# Which strain along [001] under uniaxial stress brings Sr2ZrO4 (I4/mmm) to the wanted minimum direct gap?

We calculate the minimum direct gap of Sr2ZrO4 (I4/mmm) with LDA in VASP at several values of the strain along [001] under uniaxial stress, and stop when it reaches 3.20 eV within 0.01 eV. We restrict the search to -2.4, -1.6, -0.8 and 0 %, since the setup allows runs at these settings only.

Our first run uses -1.6 % and returns 3.08 eV. This is too low, and one run does not show which way to go, so we make a second run at -0.8 %. It gives 3.14 eV. By a linear estimate, the target lies at about 0.00 %. The run at 0 %, the nearest available setting, gives 3.20 eV. That meets the tolerance, and the search for 3.20 eV ends here.